The question here is which share of Ti replaced by Hf gives Ti3Co3SiGe2 (P-6) a lattice parameter c of 3.800 Å, to within 0.005 Å. Calculations with PBEsol, run in the unnamed code, are used to answer it. The possible settings for a run are limited to 0, 33.3, 66.7 and 100 %, so the answer has to be found among these values.

At 100 %, the starting point, the calculation gives 3.832 Å. The value obtained at the extreme setting used first is too high. This leaves only the settings on one side to be examined, beginning with 33.3 %, for which the calculation gives 3.767 Å. Assuming a straight-line dependence through the last two runs, the target would be met at about 67 %. At 66.7 %, the nearest available setting, the result is 3.802 Å. That is within the tolerance, and no further run is needed.